The question is at which biaxial strain in the (001) plane the volume per atom of Ta2AsP (Imm2) comes to 16.393 Å³, within 0.020 Å³. It is settled by r2SCAN calculations run in VASP. Runs are possible only at -3, -2, -1 and 0 %.

At −2 % the result is 16.228 Å³. Stretching a crystal usually gives it more volume. With the current value too low, that points to 0 %, which gives 16.564 Å³.

The last two runs give a linear estimate of about −1.0 %. Nearest available: −1 %, with 16.392 Å³. The search ends with this run, as the result lies within the tolerance.